Biaxial strain in the (010) plane required for a target minimum direct gap in WGeO4 (Pnna)

This record addresses the following question: at which biaxial strain in the (010) plane does the minimum direct gap of WGeO4 (Pnna) reach 1.264 eV, within 0.020 eV? The answer is determined by calculations with r2SCAN in VASP. The search is restricted to the computed settings, namely -1, -0.5, 0, +0.5 and +1 %.

The run at 0 %, the first of the series, gives 1.435 eV. This is above the target. Since one run does not show which direction to take, a second run is made at +0.5 %, giving 1.515 eV. On a straight line through the last two results, the target lies at approximately -1.07 %. At -1 %, the closest available setting, the value is 1.278 eV. This is within the tolerance, and the search ends here.

All of the runs described in this section appear in the table below, ordered as they were performed.

```
strain (%),minimum direct gap (eV)
0,1.435
0.5,1.515
-1,1.278
```